The question is at which pressure the change in volume per atom of FePd2Pt (Heusler) reaches -2.333 %, within 0.200 %. Calculations with PET-OMat-S in UPET answer it. No settings other than 2, 4, 6 and 8 GPa were accessible to the calculations.

The first run, at 2 GPa, gives -1.126 %. The value from the first run, made at an extreme setting, exceeds the target. With the search thus confined to one side, 6 GPa follows and gives -3.231 %. A linear estimate from the last two runs puts the target near 4.3 GPa. The closest setting available is 4 GPa, which gives -2.204 %. This lies within the tolerance, and the search ends after three runs.